The biaxial strain in the (10-10) plane is to be found at which Zr5CuPb3 (P6_3/mcm) has an in-plane stress of 1.68 GPa, within 0.20 GPa. Calculations are done with PET-MAD-S 1.6 in UPET. No settings other than -1, -0.5, +0.5 and +1 % are available for runs.

At +0.5 %, the first result is 0.87 GPa. The value so far is too low. Since more stretching needs more tensile stress, +1 % was run next. It gave 1.75 GPa. The target is reached within the tolerance, and the search is stopped. For exactly 1.68 GPa, interpolation gives about +0.960 %.